At what pressure does the mean nearest-neighbour distance of ZrNbCN (P4/mmm) come to 2.222 Å, within 0.002 Å? To find out, calculations were run with PBEsol in GPAW. Calculations are available only at the settings 0, 4, 8, 12 and 16 GPa.

At 0 GPa, the first calculation yields 2.240 Å. The value so far is too high. Since pressure usually brings the atoms closer together, the next run used 8 GPa, which gave 2.222 Å. This meets the target of 2.222 Å within the tolerance, and the search concludes after two runs.